**Search over biaxial strain in the (010) plane for a target volume per atom in Cd4P6ICl (C2)**

The search described below seeks the biaxial strain in the (010) plane at which Cd4P6ICl (C2) has a volume per atom of 24.154 Å³, within 0.030 Å³, with every run done with CHGNet 0.3.0 in the chgnet package. Runs are available at -1.6, -0.8, 0, +0.8 and +1.6 % and at no other settings, which means the setting in question can only be one of these.

The initial run is made at 0 % and gives 24.280 Å³. It is known that stretching a crystal usually gives it more volume. With the current value too high, this pointed the search toward -1.6 %, and the run there gave 23.987 Å³. A linear estimate from the last two results places the target near -0.69 %. The closest setting available is -0.8 %, where the value is 24.134 Å³. This satisfies the tolerance, and the search is complete.